Which of 10 crystals that contain chlorine has a minimum direct gap of 5.8 eV, within 0.2 eV? We calculate the minimum direct gap for one candidate at a time, with PBEsol+D3(BJ) in GPAW 26.7.0. The structures used here come from an earlier relaxation with r2SCAN+D3(BJ). The mean atomic mass is already known for every candidate. The table lists it.

| candidate | structure | mean atomic mass (u) |
|---|---|---|
| LiBiSCl2 | Cmcm | 64 |
| HgCl | I4/mmm | 118 |
| ZnGeCl6 | C2 | 44 |
| AgBiSCl2 | Cmcm | 84 |
| SiCl3 | C2/m | 34 |
| TeCl4 | I4_1/amd | 54 |
| HCl | Cmc2_1 | 18 |
| CuBiSeCl2 | Cmcm | 84 |
| Zn3Bi2S2Cl8 | C2/m | 64 |
| SrPbCl4 | P4/nmm | 73 |

We choose the next candidate with a rule from earlier results. For crystals that contain chlorine, the minimum direct gap is mostly smaller when the mean atomic mass is higher.

First we calculate SiCl3. Its minimum direct gap is 4.9 eV. Too low. We need a lower mean atomic mass, so we take HCl (18 u). It gives 5.8 eV. This crystal meets the target of 5.8 eV. The search ends after two runs.